**Finding the biaxial strain in the (111) plane at which ZrCu (CsCl type) reaches a chosen volume per atom**

This part asks at which biaxial strain in the (111) plane the volume per atom of ZrCu (CsCl type) comes to 17.082 Å³, with a tolerance of 0.050 Å³. To answer this, calculations were run with PBEsol in VASP 6.6.1. Only a fixed set of settings is available for the runs, namely -3, -1.5, 0, +1.5 and +3 %.

The value at -3 %, the first setting tried, is 16.361 Å³.

The current result is too low. From physics it is known that stretching a crystal usually gives it more volume. Following this, the next run used 0 % and gave 16.793 Å³.

Following a straight line through the last two points, the target should be reached at about +2.0 %. At +1.5 %, the closest setting available, the result is 17.056 Å³.

This meets the target: at +1.5 %, the value is 17.056 Å³, after three runs in total.